Which of 12 crystals of two elements has a shear modulus of 27 GPa, within 1 GPa, was determined by calculating the shear modulus of the candidates one by one with CHGNet 0.3.0 in the chgnet package. For each candidate, the volume per atom obtained in earlier calculations is summarized in the table below.

| candidate | volume per atom (Å³) |
|---|---|
| FeNi3 (Cu3Au type) | 10.92 |
| Rb2Se (antifluorite) | 44.36 |
| NiSi (P4/mmm) | 11.14 |
| WSi2 (P6_222) | 13.61 |
| Mg2Pd (antifluorite) | 21.31 |
| InAs (wurtzite) | 29.73 |
| Mg2Si (antifluorite) | 21.46 |
| PbSe (rock salt) | 30.05 |
| NbSi2 (P6_222) | 14.76 |
| WP (WC type) | 14.45 |
| TiO2 (rutile) | 10.69 |
| AlAs (zinc blende) | 23.56 |

Earlier results for crystals of two elements show that those with a larger volume per atom mostly have a lower shear modulus. This trend was used to guide the choice of candidates. A value of 11 GPa was obtained for the first candidate, Mg2Pd. The result lay below the target. Accordingly, a candidate with a smaller volume per atom was selected, namely WP (14.45 Å³), which gave 33 GPa. Fitting a straight line to the last two results pointed to a volume per atom of about 16.32 Å³. Next was NbSi2, with 14.76 Å³, the nearest available. Result: 27 GPa. Agreement within the tolerance was thereby obtained, and the search among the crystals was ended after three runs.